Controlling the mean nearest-neighbour distance of InP (zinc blende) with the thickness of a film with (110) faces

We want to find the thickness of a film with (110) faces at which the mean nearest-neighbour distance of InP (zinc blende) reaches 2.5234 Å, within 0.0009 Å. To answer this, we run PET-OMAD-S calculations in UPET. We are restricted here to a fixed set of settings, namely 4.2, 8.4, 12.5 and 16.7 Å.

Our starting point is 16.7 Å. There the result is 2.5300 Å.

Too high at the first, end-of-range setting. That leaves settings on one side only. The next, 8.4 Å, gives 2.5231 Å. With this, the target of 2.5234 Å is met within the tolerance, and we stop.